Which of the crystals of space group R-3m that contain bismuth has the Fermi velocity we want

Which of 9 crystals of space group R-3m that contain bismuth has a Fermi velocity of 8.96 ×10⁵ m/s, to within 0.20 ×10⁵ m/s? To find out, the Fermi velocity is calculated for one candidate at a time with PBE in VASP.

The table that follows sets out the mean nearest-neighbour distance for each candidate, taken from earlier calculations.

| candidate | mean nearest-neighbour distance (Å) |
|---|---|
| PdBi | 2.910 |
| ScAlBi2 | 2.984 |
| SnBi | 3.476 |
| BiTe | 3.251 |
| InBi | 3.484 |
| TaBiS2 | 2.716 |
| GaInBi2 | 3.035 |
| AlInBi2 | 3.021 |
| Zn2BiBr | 2.913 |

Among crystals of space group R-3m that contain bismuth, a larger mean nearest-neighbour distance has usually gone hand in hand with a higher Fermi velocity. That pattern steers the search.

1. The first candidate is SnBi, with a Fermi velocity of 11.45 ×10⁵ m/s.
2. Too high, so we turn to a smaller mean nearest-neighbour distance, choosing GaInBi2 (3.035 Å), which gives 9.04 ×10⁵ m/s.

This is the crystal being sought, so the search ends here.